Selecting among crystals of four elements by effective hole mass

The aim is to find, among 11 crystals of four elements, one whose effective hole mass equals 0.447 mₑ within 0.050 mₑ. Candidates are calculated one at a time with LDA, using GPAW. The geometries entering these calculations had been relaxed with HSE06.

The minimum direct gap of each candidate is known from earlier calculations and is listed below.

```
candidate,structure,minimum direct gap (eV)
Cu2HgSiS4,I-42m,0.43
Li8GeSnO8,Amm2,3.28
BeAg2SnS4,I-4,0.85
Au2SiPbS4,I222,1.54
RbGaSbH,P3m1,0.52
SrAu2SiS4,I222,1.97
ZnAlSbTe,R3m,0.98
AlGa2As2P,Imm2,1.15
Li8SnPbO8,Amm2,1.97
Mg5HgSe2S4,P3m1,1.16
CaAu2SiS4,I222,2.16
```

The choice of candidates follows a trend from earlier results for crystals of four elements: a larger minimum direct gap mostly comes with a larger effective hole mass.

1. The first candidate is RbGaSbH, with a calculated effective hole mass of 0.085 mₑ.
2. The value is too low. We therefore turn to AlGa2As2P, whose minimum direct gap is larger at 1.15 eV, and obtain 0.172 mₑ.
3. From the last two results, a linear estimate suggests a minimum direct gap of about 3.14 eV. Among the remaining crystals, Li8GeSnO8 (3.28 eV) is closest, and its value is 1.530 mₑ.
4. The linear estimate from the last two results places the target near a minimum direct gap of 1.58 eV. The closest remaining candidate is Au2SiPbS4, at 1.54 eV, which yields 0.739 mₑ.
5. To lower the result, we select Mg5HgSe2S4, with a smaller minimum direct gap of 1.16 eV. Its value is 0.447 mₑ.

This crystal is therefore the one sought, found after five runs.